At which biaxial strain in the (001) plane does the mean nearest-neighbour distance of TiAl2 (Cmmm) come to 2.7432 Å, to within 0.0030 Å? We answer this question with PET-OMat-S calculations in UPET. The admissible settings for a run are -1.5, -0.75, 0, +0.75 and +1.5 %. No other values can be treated.

The first run, at 0 %, gives 2.7280 Å. As the value found so far is too low and stretching a crystal usually moves its atoms apart, the search continues with +0.75 %. The result at this setting is 2.7416 Å. At +0.75 % we obtain 2.7416 Å, which is within the required tolerance of the target. This concludes the search after two runs.